This search asks which of 10 crystals of space group P4mm that contain cobalt reaches an elastic constant C11 of 309 GPa, within 5 GPa. We use MACE-MPA-0 in MACE and calculate one candidate at a time. The table below lists the mean nearest-neighbour distance for each candidate, taken from earlier calculations.

| candidate | mean nearest-neighbour distance (Å) |
|---|---|
| ZnCo3Ni3Pd | 2.508 |
| NbAlCoCu | 2.518 |
| Fe2Co3Pt3 | 2.559 |
| Al2CoNi3 | 2.457 |
| ZnCo3PdPt3 | 2.654 |
| Fe3CoNiPt | 2.531 |
| Al2CoCu | 2.458 |
| TiTaCo9W | 2.536 |
| Co3Ni3Ru2 | 2.535 |
| TiTaNbCo9 | 2.560 |

Among crystals of space group P4mm that contain cobalt, earlier results show that the elastic constant C11 is mostly higher when the mean nearest-neighbour distance is larger. This guided which candidate we tried.

We begin the search with Al2CoCu and obtain an elastic constant C11 of 109 GPa. Since we are below the target, we look for a larger mean nearest-neighbour distance. For TiTaNbCo9 it is 2.560 Å, and the result is 308 GPa. So this is the crystal that was sought, and the search ends at this point.